I want to know at which strain along [0001] under uniaxial stress the volume per atom of In6SbAs5 (P3m1) reaches 28.79 Å³, within 0.02 Å³. I answer this with PBEsol calculations in Quantum ESPRESSO. The available runs cover -3, -2, -1 and 0 % and nothing in between.

The run at 0 % comes out at 29.24 Å³. With the value too high, I used what is known from physics: stretching a crystal usually gives it more volume. That pointed me to -1 %, and the run gave 29.09 Å³. From a straight line through the last two runs I expect the target near -3.0 %, so I go to -3 %, the closest available. The result is 28.80 Å³. This result meets the target within the tolerance, and three runs were enough.

Below is the full set of runs mentioned above, from first to last.

```
strain (%)  volume per atom (Å³)
0                          29.24
-1                         29.09
-3                         28.80
```